### Screening of crystals of space group P4/mmm for a given density

The aim was to find which of 12 crystals of space group P4/mmm has a density of 7.85 g/cm³, within 0.40 g/cm³. Candidates were calculated one after another using r2SCAN in VASP 6.6.1.

The table below gives the known mean atomic mass for each candidate.

```
candidate	mean atomic mass (u)
TaRu3W4	152.4
NiPt2Sn	141.9
Co4Ni5Mo3	68.1
Ta3NbMo4	127.4
InP	72.9
Nb4WMo3	105.4
In2Co	96.2
ZrNb2N3	53.2
ScAlBi2O6	58.6
SrCaPb6	171.4
MgZnO2	30.4
NaO	19.5
```

Earlier results for crystals of space group P4/mmm show that those with a higher mean atomic mass mostly have a higher density. This trend guides the choice of candidates. We started with SrCaPb6, which gave 9.27 g/cm³. To lower the result, the next candidate needed a lower mean atomic mass. TaRu3W4, with 152.4 u, gave 16.46 g/cm³. With TaRu3W4, the result moved away from the target. This shows that the mean atomic mass is not the whole story. Since the value was above the target, we chose a crystal with a lower mean atomic mass. The choice was ZrNb2N3, at 53.2 u, which gave 7.90 g/cm³. It is therefore the crystal that was looked for. The search required three runs.